We wish to determine the pressure for which Si (diamond) has a lattice parameter a of 5.4095 Å, allowing a tolerance of 0.0030 Å. Each trial is a calculation with modified Tersoff, carried out in LAMMPS. Only the settings 0, 1, 2 and 4 GPa may be used for runs. Intermediate values are not accessible.

The calculation at 2 GPa, our starting point, gives 5.3941 Å. Because pressure usually shortens the lattice parameters, a result that is too low tells us on which side of the current setting to look. The next run uses 1 GPa and yields 5.4112 Å. The result therefore meets the target within the tolerance. In total, two runs were needed.